Goal: among 16 crystals that contain titanium, find one whose band gap is 0.8 eV, allowing 0.1 eV either way. We run WC in ABINIT for one candidate at a time.

From previous calculations, we already know the mean nearest-neighbour distance of every candidate. They are listed below.

| candidate | mean nearest-neighbour distance (Å) |
|---|---|
| TiSnO3 (P4mm) | 1.951 |
| TiSnO3 (cubic perovskite) | 2.112 |
| TiAl (P4/mmm) | 2.798 |
| TiSiO4 (F-43m) | 1.652 |
| TiMo (Cmmm) | 2.652 |
| TiN (rock salt) | 2.105 |
| PbTiO3 (Amm2) | 1.989 |
| TiC (rock salt) | 2.151 |
| Sr2ZrTiO6 (Fm-3m) | 2.134 |
| LiTiAlPd (F-43m) | 2.642 |
| TiMo (R-3m) | 2.664 |
| SrTiO3 (cubic perovskite) | 2.108 |
| BaTiO3 (R3m) | 2.061 |
| TiIrAs (half-Heusler) | 2.549 |
| TiRu (CsCl type) | 2.643 |
| BaTiO3 (Amm2) | 2.072 |

For crystals that contain titanium, earlier results suggest that the mean nearest-neighbour distance and the band gap tend to move in opposite directions: a larger mean nearest-neighbour distance mostly means a smaller band gap. That guides which candidate to try.

Our first calculation is for BaTiO3 (Amm2). The result is 2.1 eV. The result is above the target, so we move to a larger mean nearest-neighbour distance and try TiIrAs, at 2.549 Å. It gives 0.8 eV. The result falls inside the tolerance, so this crystal is the one we were after.